The minimum direct gap of 11 crystals that contain chlorine is calculated one candidate at a time, with PBE+D3(BJ) in VASP, until one comes within 0.20 eV of 5.22 eV. These calculations used structures relaxed in advance with PBEsol. The candidates and their known mean atomic mass are listed below.

| candidate | structure | mean atomic mass (u) |
|---|---|---|
| Cu2ICl | P3m1 | 72.36 |
| Na2BrCl | P4/mmm | 40.33 |
| KClO4 | Pnma | 23.09 |
| CsRbPb2Cl6 | P4/mmm | 84.55 |
| BaCl2 | Pnma | 69.41 |
| CsRbCl2 | P4/mmm | 72.32 |
| CuCl | wurtzite | 49.50 |
| Na5BrCl4 | R-3m | 33.67 |
| KCl | rock salt | 37.27 |
| Hg2P3Cl | C2/c | 88.26 |
| Rb2CdCl4 | I4/mmm | 60.74 |

For crystals that contain chlorine, a higher mean atomic mass has in earlier results usually been accompanied by a smaller minimum direct gap. The next candidate was selected accordingly. The first candidate is CsRbCl2, with a calculated minimum direct gap of 4.91 eV. The value falls short of the target. The next candidate therefore has a lower mean atomic mass: BaCl2, at 69.41 u, which gives 5.03 eV. As the result lies within the tolerance, the search ended with this crystal.